At which biaxial strain in the (010) plane does the minimum direct gap of W3MoS8 (Imm2) reach 1.63 eV, within 0.01 eV? Calculations with r2SCAN+rVV10 in VASP 6.6.1 answer this. Values are available at -3, -2, -1 and 0 %. Other settings have no entries.

First run: at 0 %, 1.73 eV.

The first result, from an end setting, was too high. Settings on one side are all that is left. We try −2 % next. The result is 1.63 eV. This is within the tolerance. The search ends here.